The task was to find the pressure that brought the volume per atom of C5F4 (P2_1/c) to 11.32 Å³, within 0.07 Å³. Calculations were done with r2SCAN+D3(BJ) in the unnamed code. The available runs covered 0, 0.5, 1 and 1.5 GPa and no other settings.

A first run at 0 GPa gave 12.04 Å³. 1 GPa came next and gave 11.20 Å³. It was chosen because the value had been too high and pressure lowers the volume per atom.

With the target between the values at 0 GPa and 1 GPa, the next choice was 0.5 GPa. This gave 11.53 Å³. Between the neighbouring settings 0.5 GPa and 1 GPa the result passed the target of 11.32 Å³, but both values were outside the tolerance. We therefore recorded 1 GPa, whose value of 11.20 Å³ was closest, and noted that a straight line between the two results reached the target at about 0.82 GPa.